Reaching a target minimum direct gap in KLiNb2O6 (R32) by varying the pressure

The aim is to find the pressure at which the minimum direct gap of KLiNb2O6 (R32) reaches 2.12 eV, within 0.01 eV. Calculations with PBE in Quantum ESPRESSO 7.5 are used to answer this. Structural relaxation was carried out in advance with PBEsol, and the values were calculated for those structures. Runs can be performed at 0, 3, 6 and 12 GPa, and at no settings in between.

A first calculation at 0 GPa returns 2.01 eV.
The opening run sat at one end of the available settings, and the value it produced was too low. The remaining candidates all lie on one side, so 6 GPa comes next. Its result is 2.14 eV.
The target falls between the values obtained at 0 GPa and 6 GPa. A run at 3 GPa, which lies between them, gives 2.08 eV.
Both neighbouring settings, 3 GPa and 6 GPa, miss the tolerance, although the target of 2.12 eV lies between their results. The search therefore reports 6 GPa as the closest, with 2.14 eV. Interpolating linearly between the two results gives an estimate of about 5.0 GPa.